The task is to find, among 9 crystals that contain tellurium, a crystal whose effective hole mass is 0.5 mₑ within 0.1 mₑ. I run PBE in FLEUR MaX-R8.1 for one candidate after another. All calculations start from structures relaxed with another method, PBE+D3(BJ). From earlier calculations I already know the band gap of every candidate:

| candidate | band gap (eV) |
|---|---|
| Ga4TeSe3 (P3m1) | 0.45 |
| Sb2Te2S (R3m) | 0.46 |
| MoTeSe (P-6m2) | 0.59 |
| MoTeS (R3m) | 0.35 |
| ScSbTeSe2 (R3m) | 0.51 |
| BiSbTeSe2 (R3m) | 0.35 |
| MoTeSe (R3m) | 0.57 |
| BiAsTeSe2 (R3m) | 0.42 |
| MoTeSe (P6_3mc) | 0.56 |

I choose the candidates using a trend from earlier results: among crystals that contain tellurium, the effective hole mass is mostly larger where the band gap is larger.

1. My first calculation is for BiAsTeSe2, which gives 0.2 mₑ.
2. The result is below the target. I therefore choose Sb2Te2S, with a larger band gap of 0.46 eV, and get 0.2 mₑ.
3. I need a higher value, so I go to a crystal with a larger band gap. For ScSbTeSe2, with 0.51 eV, I get 0.6 mₑ.

This is the crystal I was after, which ends the search.